To find which of 12 crystals of three elements reaches a band gap of 1.386 eV within 0.070 eV, we ran BLYP+D3 calculations in SIESTA, one candidate at a time. The structures used here had been relaxed beforehand with PBEsol.

The candidates and their already known mean atomic masses were as follows.

```
candidate,mean atomic mass (u)
AlInO3 (R3c),38
Al5In3P8 (Cm),45
NaLiO2 (Cmcm),15
BPO4 (P3_121),18
Na7LiO8 (C2/m),18
Ga3AlN4 (P3m1),37
GeSiC2 (R3m),31
NaLi3O4 (C2/m),13
Al5In3N8 (Cm),37
BaGa2As2 (P2_1/c),85
Ga3AlAs4 (Pm),67
Al5In3Sb8 (Cm),91
```

Earlier results had shown that, for crystals of three elements, the mean atomic mass and band gap mostly move in opposite directions, a higher mean atomic mass going with a smaller band gap. This informed the choice.

The first candidate was BPO4, and its band gap came out as 7.424 eV. The value was above the target. We moved to a higher mean atomic mass and took BaGa2As2 (85 u), which gave 1.394 eV. So this was the crystal in question, found after two runs.